This search covers 11 crystals that contain fluorine. The target is an elastic constant C44 of 29.3 GPa, within 1.0 GPa, and each candidate gets its own SevenNet-l3i5 run in SevenNet. The table lists the formation energy of each candidate from earlier calculations.

| candidate | structure | formation energy (eV/atom) |
|---|---|---|
| RbZn2BO3F2 | R32 | −2.2048 |
| KPbF3 | cubic perovskite | −2.5059 |
| La2HSeSF | P-6m2 | −2.3101 |
| RbBiF4 | R-3m | −2.6324 |
| Sc2Pb3O5F2 | I4/mmm | −2.4045 |
| Na4LiF5 | R-3m | −2.7795 |
| KBiF4 | R-3m | −2.6521 |
| BaCa2F6 | P-3m1 | −3.9110 |
| Ag8OF3 | P-3m1 | −0.5524 |
| LiScF4 | R-3m | −3.5534 |
| CsBiF4 | R-3m | −2.6137 |

In crystals that contain fluorine, a lower elastic constant C44 mostly goes with a higher formation energy, according to earlier results. This guides the search.

We start with LiScF4, which gives 36.7 GPa.

Above target. Na4LiF5 has a higher formation energy, −2.7795 eV/atom, and gives 30.0 GPa.

That is the crystal we were after. The search ends.